This section describes a search over 11 crystals of two elements. The target is a maximum zone-centre phonon frequency without LO shift of 339 cm⁻¹, with a tolerance of 7 cm⁻¹, and each maximum zone-centre phonon frequency without LO shift is computed with PW91 in SIESTA 5.4.2, one candidate at a time. For each candidate, the mean nearest-neighbour distance from earlier calculations is listed here.

<table>
<tr><th>candidate</th><th>mean nearest-neighbour distance (Å)</th></tr>
<tr><td>ZnS (wurtzite)</td><td>2.35</td></tr>
<tr><td>Au5Bi (R32)</td><td>2.95</td></tr>
<tr><td>AlAs (rock salt)</td><td>2.66</td></tr>
<tr><td>BaAl2 (cubic Laves)</td><td>3.19</td></tr>
<tr><td>ScAg2 (I4/mmm)</td><td>2.91</td></tr>
<tr><td>IrSn (NiAs type)</td><td>2.73</td></tr>
<tr><td>Mg2Sn (antifluorite)</td><td>2.96</td></tr>
<tr><td>IrSi (CsCl type)</td><td>2.61</td></tr>
<tr><td>PbO2 (rutile)</td><td>2.24</td></tr>
<tr><td>CuIr (P4/mmm)</td><td>2.67</td></tr>
<tr><td>ScN (rock salt)</td><td>2.26</td></tr>
</table>

In crystals of two elements, as earlier results show, the maximum zone-centre phonon frequency without LO shift mostly decreases as the mean nearest-neighbour distance becomes larger. This served as our guide in the search. Our first candidate, Au5Bi, gives a maximum zone-centre phonon frequency without LO shift of 139 cm⁻¹. The result is below the target. We therefore pick ZnS, whose mean nearest-neighbour distance is smaller at 2.35 Å, and obtain 339 cm⁻¹. Since this crystal meets the target, we stop here.